The task: among 8 crystals of space group I-42m, find one with a band gap of 2.03 eV, give or take 0.10 eV. Each candidate is calculated separately with PBE, using FLEUR. A relaxation with PBEsol provided the crystal structures for these calculations. Each candidate's mean atomic mass is known in advance and listed here.

```
candidate   mean atomic mass (u)
LiZr4CuSb6                 97.16
In4SbAs3                  100.73
Mo3P                       79.71
ZnTl2GeSe4                107.83
SrTi2PbO6                  48.65
Zr3TiO8                    37.46
Ga4Bi2SbP                 106.20
LaYAl2O6                   37.78
```

This trend holds for crystals of space group I-42m in earlier results: a higher mean atomic mass mostly comes with a smaller band gap. It helps us decide which candidate to try. As a first try we take LaYAl2O6. The calculated band gap is 3.71 eV. Since the result exceeds the target, the next candidate has a higher mean atomic mass. This is LiZr4CuSb6 (97.16 u), which gives 0.00 eV. Being below the target, the result points to a lower mean atomic mass. For SrTi2PbO6 (mean atomic mass 48.65 u), the calculation gave 1.91 eV. The search ends without finding a suitable crystal. By our rule and the values computed so far, the mean atomic mass should lie between 37.78 u and 48.65 u, yet none of the remaining candidates falls there. The closest result was for SrTi2PbO6, which gave 1.91 eV.